Determination of the biaxial strain in the (100) plane at which CaLiCu4 (Cmmm) attains a given mean nearest-neighbour distance

The mean nearest-neighbour distance of CaLiCu4 (Cmmm) is to be brought to 2.586 Å, with a tolerance of 0.001 Å, by varying the biaxial strain in the (100) plane. All values are obtained from MACE-MPA-0 calculations in MACE 0.3.16. It is assumed that runs are possible at 0, +0.5, +1 and +1.5 % and at no other settings.

First, the calculation is carried out at +0.5 %. The result is 2.590 Å.

The next setting is fixed by the observation that stretching a crystal usually moves its atoms apart. As the present value is too high, the run is made at 0 %. It gives 2.586 Å.

This is within the tolerance, and the search is ended.